### Searching among crystals that contain gallium for a chosen Young's modulus

Among 12 crystals that contain gallium, we look for one with a Young's modulus of 34.27 GPa, within 4.00 GPa. The Young's modulus is calculated for one candidate at a time with SevenNet-0 in SevenNet. The starting point is the formation energy of each candidate, which earlier calculations have already supplied:

```json
[
  {"candidate": "GaIn2P3", "structure": "Cc", "formation energy (eV/atom)": -0.271},
  {"candidate": "ScGaN2", "structure": "P3m1", "formation energy (eV/atom)": -1.036},
  {"candidate": "Ga2GeSe", "structure": "I-42d", "formation energy (eV/atom)": -0.299},
  {"candidate": "GaIn2Sb3", "structure": "Imm2", "formation energy (eV/atom)": -0.121},
  {"candidate": "Al3GaIn2P5N", "structure": "P31m", "formation energy (eV/atom)": -0.413},
  {"candidate": "Al3Ga2BAs6", "structure": "P31m", "formation energy (eV/atom)": -0.298},
  {"candidate": "Y2Al2GaInN6", "structure": "P1", "formation energy (eV/atom)": -1.021},
  {"candidate": "GaIn4As4P", "structure": "Imm2", "formation energy (eV/atom)": -0.241},
  {"candidate": "Ga4InSb2P3", "structure": "Cm", "formation energy (eV/atom)": -0.234},
  {"candidate": "AlGaInN3", "structure": "I4mm", "formation energy (eV/atom)": -0.276},
  {"candidate": "GaAlP2", "structure": "R3m", "formation energy (eV/atom)": -0.541},
  {"candidate": "AlGa2SbP2", "structure": "P3m1", "formation energy (eV/atom)": -0.338}
]
```

For crystals that contain gallium, earlier results suggest a useful rule: where the formation energy is higher, the Young's modulus is mostly lower. This helps decide which candidate to try.

1. First in line is ScGaN2, with a result of 136.33 GPa.
2. This is too high, so the next candidate should have a higher formation energy: Al3GaIn2P5N, with -0.413 eV/atom. It gives 80.73 GPa.
3. To bring the value down toward the target, we take GaIn2Sb3, with a higher formation energy of -0.121 eV/atom. Its result is 35.15 GPa.

With 35.15 GPa, GaIn2Sb3 meets the target of 34.27 GPa. The search took three runs.